To find a crystal among 9 crystals of three elements whose Debye temperature equals 415.95 K within 9.00 K, we calculated the Debye temperature candidate by candidate using PET-OMat-S in UPET. The following table gives, for each candidate, the volume per atom known from earlier calculations.

```
candidate,volume per atom (Å³)
HfCuN2 (I4_1/amd),11.57
ZnSnH6 (Imma),14.87
Ni2AgTe4 (spinel),24.63
Zr4Hf3N7 (C2/m),11.93
Al2Co2Ag (R-3m),13.88
Pt8SeS7 (P1),17.85
Ta2Ni3Ru3 (Pmmm),13.58
AgPSe (Pnma),23.41
CdNiSe2 (R3m),23.76
```

Earlier results for crystals of three elements show that those with a larger volume per atom mostly have a lower Debye temperature, and this trend guided the choice among the candidates.

1. The first candidate, Ni2AgTe4, gives a Debye temperature of 189.64 K.
2. The value falls short of the target, and we therefore selected ZnSnH6, whose volume per atom of 14.87 Å³ is smaller. Its calculation gives 350.54 K.
3. As the value lies below the target, the search continued with HfCuN2, which has a smaller volume per atom of 11.57 Å³ and gives 414.63 K.

This candidate is accordingly the crystal in question, which brought the search to an end.